The problem is to find the pressure at which the lattice parameter a of H5C9SClO (P-1) reaches 3.72 Å, within 0.01 Å. Calculations with r2SCAN+D3(BJ) in the unnamed code are used to answer it. The admissible settings for a run are 0, 0.5, 1 and 2 GPa. No other values can be treated.

The calculation at 0 GPa, our starting point, gives 3.83 Å. As the value found so far is too high and pressure usually shortens the lattice parameters, the search continues with 0.5 GPa. The result at this setting is 3.76 Å.

A straight line through the last two runs reaches the target at about 0.79 GPa. The nearest available setting is 1 GPa, which gives 3.71 Å. This lies within the tolerance of the target, and the search ends here after three runs.

We now collect the runs described above in a single table, keeping the order in which they were made.

| pressure (GPa) | a (Å) |
|---|---|
| 0 | 3.83 |
| 0.5 | 3.76 |
| 1 | 3.71 |